The aim is a density of states near the Fermi level of 0.794 states/eV per atom (tolerance 0.009 states/eV per atom) for VO2 (rutile), to be reached by varying the strain along [001] under uniaxial stress. Calculations use LDA in Quantum ESPRESSO. These calculations start from structures relaxed with PBE. Only the settings -3.6, -2.4, -1.2 and 0 % are admissible for the calculations.

The search begins at 0 %, with a result of 0.621 states/eV per atom. The opening run at the edge of the range produced a value that is too low. With one side excluded, the search continues at -2.4 %, which yields 0.708 states/eV per atom. The last step went in the right direction but not far enough, so -3.6 % is next. It gives 0.791 states/eV per atom. This value falls inside the tolerance, which concludes the search.

The runs, in the order carried out, are collected in the following table.

```
strain (%)	DOS within 0.2 eV of the Fermi level (states/eV per atom)
0	0.621
-2.4	0.708
-3.6	0.791
```